The search covers 13 crystals of three elements and looks for a band gap of 1.533 eV, allowing 0.100 eV. Candidates are calculated singly with RPBE, using Quantum ESPRESSO. These calculations start from structures relaxed in a preceding step with r2SCAN.

The mean atomic mass of every candidate is already known and is listed in the table below.

```
candidate	mean atomic mass (u)
TaNbC (P-3m1)	95.29
Ca4Bi2O (I4/mmm)	84.90
TiTa5N3 (Cm)	110.52
TiWN (Cm)	81.90
Cd2SeS (Pmn2_1)	83.96
AgNbO3 (cubic perovskite)	49.75
MnSiN2 (Pna2_1)	27.76
AlInO3 (R3c)	37.96
MgTi2O4 (spinel)	26.29
Au4SnSb (R3)	171.39
LaTaO4 (P2/c)	63.98
Hf3SiO8 (Immm)	57.63
Ta5VN3 (Cm)	110.86
```

Among crystals of three elements, earlier results show that those with a higher mean atomic mass mostly have a smaller band gap. This guides the choice of the next candidate.

1. For TiWN, the first crystal calculated, the band gap is 0.000 eV.
2. The result falls short of the target, so the search moves to MnSiN2, whose mean atomic mass of 27.76 u is lower. It gives 1.596 eV.

With this value the crystal meets the requirement, and no further candidates need to be calculated.